## Biaxial strain in the (001) plane and the minimum direct gap of LaTiAlPbO6 (P4_2/mmc)

The task is to locate the biaxial strain in the (001) plane for which the minimum direct gap of LaTiAlPbO6 (P4_2/mmc) equals 2.427 eV, with a tolerance of 0.006 eV. All runs use PBEsol+U in SIESTA 5.4.2. Structural relaxation preceded the calculations and was carried out with r2SCAN. Calculations are available only at -3, -2, -1 and 0 %, so the question can be answered only for these settings.

A first calculation is made at -1 % and gives 2.463 eV.

A second run at -2 % serves to find the direction, as the first value is too high. This run yields 2.423 eV.

The result is close enough to the target value of 2.427 eV, so the search ends after two runs.